Calculations with PET-MAD-S 1.6+D3(BJ) in UPET 0.3.1 are used to identify which of 14 crystals with the half-Heusler structure has a lattice parameter a of 5.149 Å, within 0.050 Å. The candidates are treated one at a time. Prior to the search, the mean atomic mass of each candidate is known. These values are given below.

| candidate | mean atomic mass (u) |
|---|---|
| TiPtSi | 90 |
| HfPtSi | 134 |
| YNiSb | 90 |
| TiCoSb | 76 |
| TiPdSn | 91 |
| LiZnAs | 49 |
| TaRuAs | 119 |
| ZrNF | 41 |
| TaRuBi | 164 |
| TiNF | 27 |
| HfPdSn | 135 |
| ZrPtSi | 105 |
| LiHgP | 80 |
| ZrPtGe | 120 |

Among crystals with the half-Heusler structure, a higher mean atomic mass has mostly gone with a larger lattice parameter a in earlier results, and the search makes use of this.

The first crystal calculated is LiHgP, with the result 6.060 Å. Since the value is too high, a candidate with a lower mean atomic mass follows, namely TiNF with 27 u. The calculation gives 4.881 Å. A straight line through the last two results puts the target at a mean atomic mass of about 39 u. Of the remaining candidates, ZrNF comes nearest (41 u), and it gives 5.159 Å. The result matches the target of 5.149 Å, so this is the crystal that was looked for.